The search described below seeks the strain along [111] under uniaxial stress at which Al3Co (Cu3Au type) has a transverse strain of 0.9 %, within 0.1 %, with every run done with PBE in SIESTA 5.4.2. Runs are available at -3, -1.5, +1.5 and +3 % and at no other settings, which means the setting in question can only be one of these.

At +1.5 %, the first value obtained is -0.4 %. It is known that a crystal that is stretched in one direction usually shrinks across it. With the current value too low, this pointed the search toward -1.5 %, and the run there gave 0.4 %.

From a straight line through the last two runs, the target should be reached at about -3.4 %. The next run is therefore made at -3 %, the nearest setting available, and gives 0.9 %. The result is within the tolerance of the target, which concludes the search.